# A crystal with the chosen ionisation energy among films that contain silicon

Of 14 films that contain silicon, I want the one whose ionisation energy is 6.613 eV, within 0.060 eV. Calculations with r2SCAN in the unnamed plane-wave code are done for one candidate at a time.

Below, the candidates are listed with their band gap, taken from earlier calculations.

| candidate | crystal structure | film | band gap (eV) |
|---|---|---|---|
| Sc2TiSiO7(010) | Cm | 4.3 Å | 3.7 |
| AlSiP3(001) | Pnma | 12.1 Å | 0.7 |
| CdAg2SiS4(100) | I-42m | 5.5 Å | 2.8 |
| SrCu2SiS4(100) | I-42m | 6.1 Å | 1.7 |
| Sr2HfSiO6(110) | Fm-3m | 10.9 Å | 1.8 |
| Si3As3N(0001) | P6_3/m | 9.6 Å | 1.4 |
| SiO2(110) | C222_1 | 13.2 Å | 2.4 |
| Sr3SiO(001) | Pnma | 14.1 Å | 0.3 |
| WMoSi2C4(11-20) | P3m1 | 4.6 Å | 0.3 |
| SiSn(010) | Cm | 4.2 Å, H-capped | 2.0 |
| Si2GeC(11-20) | P3m1 | 8.5 Å | 0.2 |
| SnGeSiC(11-20) | R3m | 7.5 Å | 0.3 |
| Cd2SiO4(010) | Pbam | 4.9 Å | 0.8 |
| SiC(10-10) | wurtzite | 5.4 Å, H-capped | 3.9 |

The choice is guided by earlier results for films that contain silicon. In these, crystals with a larger band gap mostly also have a higher ionisation energy.

Starting with WMoSi2C4(11-20), the ionisation energy is 4.892 eV. Below target. The next choice is SiO2(110), with a larger band gap of 2.4 eV, giving 6.598 eV. This is the crystal that was looked for, so the search ends here.